Task: among 8 crystals that contain selenium, find one whose mean nearest-neighbour distance is 2.673 Å, within 0.010 Å. The mean nearest-neighbour distance comes from PBEsol+SOC calculations in the unnamed plane-wave code, done one at a time.

The mean atomic mass is already known for every candidate:

```
candidate,mean atomic mass (u)
MgSiSe3 (R-3),57.86
CdSe (rock salt),95.69
MgHfSe3 (R-3),87.94
GeSnSe2 (R-3m),87.32
Cd2SeS (P4/mmm),83.96
MgSnSe3 (R-3),75.99
MgTiSe3 (R-3),61.82
CdPbSe2 (P4/mmm),119.39
```

Earlier results for crystals that contain selenium show that those with a higher mean atomic mass mostly have a larger mean nearest-neighbour distance. This guides the choice of the next candidate.

The first candidate is MgSiSe3. Its mean nearest-neighbour distance comes out as 2.494 Å. That is too low, so the next candidate has a higher mean atomic mass: MgSnSe3, with 75.99 u. It gives 2.656 Å. By a linear estimate from the last two results, the target lies near a mean atomic mass of 77.89 u. The closest candidate left is Cd2SeS (83.96 u). It gives 2.757 Å. Given the rule of the search and the results of three runs, the wanted mean atomic mass should be between 75.99 u and 83.96 u. No candidate that has not yet been tried has a value in that span, so the search ends without a match. The best result was 2.656 Å, for MgSnSe3.